For HfTiO4 (P4/nbm), we search for the biaxial strain in the (001) plane that gives a volume per atom of 10.117 Å³, with a tolerance of 0.020 Å³. The calculations use PBEsol in VASP 6.6.1. Runs can only be done at the following settings: -2.4, -1.6, -0.8 and 0 %.

Our starting point is 0 %, with a result of 10.224 Å³. A value that is too high has to be corrected, and because stretching a crystal usually gives it more volume, the correction means going to -0.8 %. That run gives 10.107 Å³. This value is close enough to the target, and we stop after two runs.